Search for a chosen maximum zone-centre phonon frequency without LO shift among crystals that contain germanium

Which of 14 crystals that contain germanium has a maximum zone-centre phonon frequency without LO shift of 667 cm⁻¹, within 20 cm⁻¹? The maximum zone-centre phonon frequency without LO shift is calculated for one candidate at a time, with PBE in the unnamed plane-wave code.

The table below gives the known mean atomic mass of every candidate.

| candidate | structure | mean atomic mass (u) |
|---|---|---|
| Y5Si3Ge | P6_3/mcm | 66.82 |
| Si2GeN4 | I-42d | 26.40 |
| ZrGeO4 | P4/mmm | 37.98 |
| GeSn4C3 | P-43m | 72.94 |
| SiGe2Pb | P3m1 | 95.14 |
| Ni2Pt2Si3Ge | P4mm | 83.05 |
| Ni2SiGe | Pmc2_1 | 54.53 |
| Ge4Te2SeS | P2/m | 82.09 |
| SiGe3 | P2/m | 61.49 |
| HfWSiGe | Pmmm | 115.76 |
| WSiGe | I4mm | 94.85 |
| Ge2C | P-3m1 | 52.42 |
| HfSi4Ge5 | I-4m2 | 65.40 |
| Li2GeO3 | Cmc2_1 | 22.42 |

Earlier results for crystals that contain germanium suggest a rule. A higher mean atomic mass mostly comes with a lower maximum zone-centre phonon frequency without LO shift. Candidates were chosen with this in mind. WSiGe is calculated first. Its maximum zone-centre phonon frequency without LO shift comes out as 358 cm⁻¹. This is too low. A crystal with a lower mean atomic mass is next. This is Ni2SiGe, with a mean atomic mass of 54.53 u. It gives 365 cm⁻¹. The result is below the target. So the next candidate has a lower mean atomic mass: Li2GeO3, at 22.42 u. It gives 765 cm⁻¹. From the last two results, a linear estimate gives a mean atomic mass of about 30.29 u. The next candidate is Si2GeN4, with 26.40 u. It gives 905 cm⁻¹. The result for Si2GeN4 moved away from the target. This goes against the rule of thumb. The mean atomic mass is not all that counts. The search continues. To bring the value down, we pick Ge2C, whose mean atomic mass of 52.42 u is higher. This yields 620 cm⁻¹. By a linear estimate, the target lies at a mean atomic mass of about 48.13 u. The nearest candidate left is ZrGeO4 (37.98 u). It gives 654 cm⁻¹. The crystal meets the condition. The search took six runs.